# Using the biaxial strain in the (0001) plane to reach a given elastic constant C12 for SrAlSiH (P3m1)

We look for the biaxial strain in the (0001) plane that brings the elastic constant C12 of SrAlSiH (P3m1) to 46.3 GPa, with a tolerance of 0.7 GPa, using PBEsol calculations in Quantum ESPRESSO. The set of available settings is limited to -2.25, -1.5, -0.75 and 0 %.

Starting at 0 %, we obtain 42.3 GPa. At the extreme setting the value is too low. With no setting further out to try, the search has to continue on the opposite side, and -0.75 % is the next candidate. Its result is 46.6 GPa. The target of 46.3 GPa is met within the tolerance, and the search ends here. By interpolation between the runs, the setting for exactly 46.3 GPa is about -0.698 %.